Which of 9 crystals of two elements has a mean nearest-neighbour distance of 2.3328 Å, within 0.0300 Å? Candidates are calculated one at a time, using MACE-MPA-0 in MACE.

For every candidate, the mean atomic mass is already known:

| candidate | mean atomic mass (u) |
|---|---|
| InSn (I-4m2) | 117 |
| LuAu4 (I4/m) | 193 |
| InAg2 (Cm) | 110 |
| CuPt7 (Fm-3m) | 179 |
| NaS2 (I-42d) | 29 |
| NaPb (P4/mmm) | 115 |
| GeB4 (R-3m) | 23 |
| Zn3Ag (P-6m2) | 76 |
| Ta7Co6 (R-3m) | 125 |

Earlier results cover crystals of two elements. In these, the mean nearest-neighbour distance is mostly larger where the mean atomic mass is higher. The search uses this as a guide.

Candidate one is CuPt7. Result: 2.7809 Å. The result is too high. Next is InSn, with a lower mean atomic mass (117 u). It gives 3.0637 Å. InSn breaks the rule of thumb. Its result lies further from the target. So the mean atomic mass is not all that counts. Being above the target, this result points to a crystal with a lower mean atomic mass. NaS2, whose mean atomic mass is 29 u, gives 2.3512 Å. This crystal meets the target of 2.3328 Å. The search stops.